Finding the biaxial strain in the (100) plane at which Ta2MnSnO8 (C2/m) reaches a target density

The task is to find the biaxial strain in the (100) plane at which Ta2MnSnO8 (C2/m) has a density of 5.972 g/cm³, to within 0.008 g/cm³. Calculations with PET-OMat-S, performed in UPET 0.3.1, provide the answer. Calculations can be carried out only at the following settings: 0, +0.8, +1.6 and +2.4 %.

A first calculation is made at 0 %. The result is 6.082 g/cm³. Because the current value is too high and stretching a crystal usually lowers its density, the setting is moved accordingly. The run at +1.6 % gives 5.975 g/cm³. With this value the target of 5.972 g/cm³ is met within the tolerance, and the search is finished.